We set out to find which biaxial strain in the (001) plane gives SiC (Amm2) a mean nearest-neighbour distance of 1.8051 Å, within 0.0009 Å, by calculating with PBEsol in GPAW. Only certain settings are open to the calculations here, namely 0, +1, +2 and +3 %.

At +1 %, the starting point, the result is 1.7986 Å.

At this point the value is too low. It is well established that stretching a crystal usually moves its atoms apart, so +2 % is the sensible next step. It gives 1.8049 Å. That is within the tolerance, so the search stops here.